# The biaxial strain in the (11-20) plane at which In7Te10 (R32) reaches a set strain normal to the plane

Runs with PET-MAD-S 1.6 in UPET 0.3.1 are used to find the biaxial strain in the (11-20) plane at which In7Te10 (R32) reaches a strain normal to the plane of 0.716 %. A deviation of up to 0.100 % is accepted. Calculations are available only at -2.4, -1.2, +1.2 and +2.4 %.

The first run is at +1.2 %. It gives -0.656 %.

A result that is too low calls for a change of setting. The change is chosen because a crystal that is stretched in a plane usually gets thinner across it. -2.4 % is taken next. It yields 1.615 %.

The straight line through the last two points gives -1.0 %. The nearest possible setting is -1.2 %. There the value is 0.765 %.

The target of 0.716 % is reached within the tolerance. The search ends after three runs.